Using PET-OMat-S in UPET, the volume per atom was computed candidate by candidate to find, among 10 crystals of space group I-4m2, one at 15.89 Å³ within 0.60 Å³.

The table below gives the known mean atomic mass of each candidate.

| candidate | mean atomic mass (u) |
|---|---|
| AlGa4As3P2 | 59.26 |
| Hg5SeS4 | 121.02 |
| Zn5TeS4 | 58.27 |
| InGe | 93.72 |
| InGeSbTe4 | 117.09 |
| Sc2InN3 | 41.13 |
| HfFePdSi2 | 79.39 |
| SiC | 20.05 |
| SrZnPdSi2 | 63.12 |
| MgHg4Se5 | 122.15 |

For crystals of space group I-4m2, earlier results indicated that the volume per atom was mostly larger when the mean atomic mass was higher. The choice of candidates followed this trend.

We began with InGe, which gave 23.45 Å³.

To lower the result, we selected AlGa4As3P2, whose mean atomic mass of 59.26 u was lower, and obtained 22.54 Å³.

This result was too high, so a crystal with a lower mean atomic mass was taken next: SiC, with 20.05 u, gave 10.82 Å³.

A straight line through the last two results placed the target at a mean atomic mass of about 37.01 u. Of the remaining candidates, Sc2InN3 came closest, with 41.13 u, and gave 15.12 Å³.

Since the value fell short of the target, the next candidate was chosen with a higher mean atomic mass. The calculation for Zn5TeS4 (58.27 u) yielded 21.92 Å³.

The interval from 41.13 u to 58.27 u in mean atomic mass was indicated by the results and the search rule as the location of the wanted crystal. No untried candidate lay within it, so the search was closed. The closest computed value was that of Sc2InN3, 15.12 Å³.